**Which biaxial strain in the (001) plane gives Si3GeO8 (C2) the band gap we want?**

Using r2SCAN in GPAW 26.7.0, I look for the biaxial strain in the (001) plane at which the band gap of Si3GeO8 (C2) equals 5.558 eV, within 0.004 eV. For the structures themselves I relied on a prior relaxation with PBEsol. Keep in mind that the calculations cover just -1.6, -0.8, 0, +0.8 and +1.6 %. Values in between were not computed.

The first calculation is at 0 %. It gives 5.537 eV. The result falls short of the target, and a single run gives no direction. I therefore try -1.6 %, which yields 5.575 eV. Drawing a straight line through the last two results, I expect the target near -0.88 %. I run the closest available setting, -0.8 %, and get 5.558 eV. This meets the target of 5.558 eV within the tolerance, and the search stops.